# Biaxial strain in the (001) plane required for a target strain normal to the plane in Cs2Au2Br5Cl (Fmm2)

Sought: the biaxial strain in the (001) plane that gives Cs2Au2Br5Cl (Fmm2) a strain normal to the plane of 2.0 % ± 0.2 %. Method: PBE. Program: VASP. Calculations are available only at -3, -1.5, +1.5 and +3 %.

The first run, at +3 %, gives -1.5 %.

The result is too low. The next setting, -1.5 %, was taken on the side indicated by the fact that a crystal that is stretched in a plane usually gets thinner across it. It gave 0.9 %.

The straight line through the previous two results meets the target at roughly -3.6 %, so the next run is at -3 %, the closest setting available. It gives 1.9 %.

This satisfies the tolerance for the target value 2.0 %, and the search ends after three runs.